Which biaxial strain in the (0001) plane gives Hf5Al2C3 (R-3m) the wanted density

Goal: find the biaxial strain in the (0001) plane at which the density of Hf5Al2C3 (R-3m) reaches 10.37 g/cm³, within 0.01 g/cm³. Calculations with PET-OMAD-S in UPET 0.3.1 are used to answer this. Available settings for the runs: 0, +0.5, +1 and +1.5 %, and no others.

The search starts at 0 %, which gives 10.51 g/cm³. Result too high at this point. It is known that stretching a crystal usually lowers its density. Following that, +0.5 % was tried and gave 10.43 g/cm³. A straight line through the last two runs reaches the target near +0.88 %. The nearest available setting is +1 %, which gives 10.37 g/cm³. Close enough to 10.37 g/cm³. Done after three runs.